Which of 10 crystals of space group P3m1 that contain sulfur has a formation energy of -1.39 eV/atom, within 0.03 eV/atom? The formation energy is calculated with PBEsol in VASP, one candidate at a time.

The mean atomic mass of each candidate is already known:

\begin{tabular}{lr}
\hline
candidate & mean atomic mass (u) \\
\hline
MgS & 28.2 \\
Mg2Cu4Te3S3 & 65.1 \\
Mg6TeSe4S & 51.8 \\
CdS & 72.2 \\
GaAuS2 & 82.7 \\
CdHgS2 & 94.3 \\
Mg3Cu5SeS7 & 43.4 \\
MgZnCd2S4 & 55.3 \\
Cd5PbSe3S3 & 91.9 \\
MgZn2CdSe2S2 & 61.2 \\
\hline
\end{tabular}

Earlier results for crystals of space group P3m1 that contain sulfur show that those with a higher mean atomic mass mostly have a higher formation energy. This guides the choice of candidates.

1. Mg3Cu5SeS7 comes first and gives -0.59 eV/atom.
2. The result is above the target. We move to a lower mean atomic mass and take MgS (28.2 u), which gives -1.41 eV/atom.

The crystal fits the target -1.39 eV/atom. The search is finished.